Screening of crystals of three elements for a target cohesive energy

A cohesive energy of 2.98 eV/atom, within 0.07 eV/atom, is the target for a search among 10 crystals of three elements. Each candidate is calculated in turn with Hartree-Fock in VASP 6.6.1. The calculations were performed on structures relaxed in advance with HSE06+D3. Values of mean atomic mass, already known, are tabulated for the candidates below.

```
candidate      mean atomic mass (u)
AuCN (P6mm)                   74.33
AuCN (R3m)                    74.33
SeCO (R3m)                    35.66
InBiS3 (R3m)                  84.00
CSO (R3m)                     20.02
CuCN (R3m)                    29.85
SiSeS (P2/m)                  46.37
InBiTe3 (R3m)                141.32
InBiSe3 (R3m)                112.14
TeCO (R3m)                    51.87
```

For crystals of three elements, earlier results indicate that the cohesive energy is mostly lower where the mean atomic mass is higher. Candidates are chosen accordingly.

The search starts with InBiSe3, which gives 1.16 eV/atom.

With the result too low, CSO is calculated next, as its mean atomic mass of 20.02 u is lower. The value obtained is 2.95 eV/atom.

The crystal sought is thereby found, and no further candidates are examined.